### Which of the films with (010) faces that contain bismuth meets a set work function

Among 8 films with (010) faces that contain bismuth, one with a work function of 4.04 eV, within 0.06 eV, was sought. Candidates were calculated one after another with PBE in VASP 6.6.1.

Values of mean nearest-neighbour distance for all candidates were available from earlier calculations and are tabulated below.

| candidate | crystal structure | film | mean nearest-neighbour distance (Å) |
|---|---|---|---|
| Al2InBi2As(010) | Cm | 6.7 Å | 2.623 |
| Ba2InBi(010) | Amm2 | 8.0 Å | 3.353 |
| Ba4Al2BiSb(010) | – | 10 Å, Bi at the surface | 3.171 |
| PdBiSb(010) | P-1 | 10.9 Å | 2.767 |
| BiSbTe2Se(010) | Cm | 6.4 Å | 2.819 |
| TaNbBi2(010) | Imm2 | 7.8 Å | 2.834 |
| In2Au3Bi(010) | C2/m | 8.1 Å | 2.931 |
| AgBiS(010) | Pnma | 8.8 Å | 2.494 |

The search drew on earlier results for films with (010) faces that contain bismuth, in which a larger mean nearest-neighbour distance mostly coincided with a smaller work function.

The search began with Al2InBi2As(010), which gave 4.52 eV. Too high. A larger mean nearest-neighbour distance was sought, and BiSbTe2Se(010), at 2.819 Å, gave 4.51 eV. Above target, so the search moved to a larger mean nearest-neighbour distance: Ba4Al2BiSb(010) (3.171 Å) gave 2.89 eV. Linear estimate of the mean nearest-neighbour distance at the target: about 2.921 Å. Nearest remaining candidate: In2Au3Bi(010) (2.931 Å). Result: 4.14 eV. The search ended without a match. Based on the results so far and the rule that guided the search, the wanted crystal was expected to have a mean nearest-neighbour distance between 2.931 Å and 3.171 Å, but no untried candidate fell in that range. The closest result was that of In2Au3Bi(010), at 4.14 eV.